This section searches 13 films with (010) faces that contain germanium for a work function of 4.46 eV within 0.04 eV. Each candidate is calculated in turn with PBEsol in the unnamed code.

Earlier calculations give the mean nearest-neighbour distance of each candidate, as the following table lists.

| candidate | crystal structure | film | mean nearest-neighbour distance (Å) |
|---|---|---|---|
| PtIrSiGe(010) | Pmc2_1 | 12.2 Å | 2.4106 |
| Zr2SiGe(010) | Pmn2_1 | 7.0 Å | 2.5889 |
| Ti2PdSi2Ge(010) | – | 9 Å, Pd at the surface | 2.5370 |
| NiPtGe2(010) | P2_1/c | 8.9 Å | 2.3945 |
| NiPtSiGe(010) | P2_1/m | 5.3 Å | 2.3051 |
| HfTiGe2(010) | P2_1/m | 7.6 Å | 2.5690 |
| Pt2SiGe(010) | P2_1/m | 7.3 Å | 2.3948 |
| Ti4PdSi2Ge(010) | – | 7 Å, Pd at the surface | 2.5347 |
| Si2Ge3Pb(010) | Imm2 | 18.3 Å | 2.4587 |
| Ni2SiGe(010) | Pmc2_1 | 5.6 Å | 2.2578 |
| BaSrRh4Ge4(010) | C2/m | 8.4 Å | 2.5539 |
| Pd2SiGe(010) | Pmc2_1 | 6.2 Å | 2.4296 |
| CoPtGe2(010) | – | 7 Å, Co at the surface | 2.3111 |

Earlier results for films with (010) faces that contain germanium show that those with a larger mean nearest-neighbour distance mostly have a smaller work function. This guides the choice of candidates.

We begin with HfTiGe2(010), which gives 3.79 eV.

We continue with PtIrSiGe(010), whose mean nearest-neighbour distance is smaller at 2.4106 Å, because the last result is too low. This yields 4.92 eV.

A straight line through the last two results crosses the target at a mean nearest-neighbour distance near 2.4751 Å. We therefore calculate Si2Ge3Pb(010), whose mean nearest-neighbour distance of 2.4587 Å is closest, and get 4.68 eV.

From a linear estimate through the last two results, the target lies at a mean nearest-neighbour distance of about 2.5028 Å. The closest remaining crystal, Ti4PdSi2Ge(010) (2.5347 Å), gives 4.08 eV.

None of the untried candidates has a mean nearest-neighbour distance between 2.4587 Å and 2.5347 Å, the range in which the results so far and the search rule place the wanted crystal. The search therefore ends after four runs without finding it. The closest value belongs to Si2Ge3Pb(010), at 4.68 eV.